To find the biaxial strain in the (0001) plane that brings the in-plane stress of WS2 (P6_3/mmc) to 5.2 GPa (within 0.6 GPa), I ran a series of MACE-MPA-0+D3(BJ) calculations in MACE. Keep in mind that I can only compute at -2.4, -1.2, +1.2 and +2.4 %.

First I tried +2.4 %. That gives 6.6 GPa.

The result so far is too high, and more stretching needs more tensile stress. That points to +1.2 %, and the run there gave 3.5 GPa. Neither +1.2 % nor +2.4 % is within the tolerance, although 5.2 GPa lies between their results and there is no setting in between. +2.4 % is the closest, giving 6.6 GPa. Linear interpolation gives about +1.9 % for the target.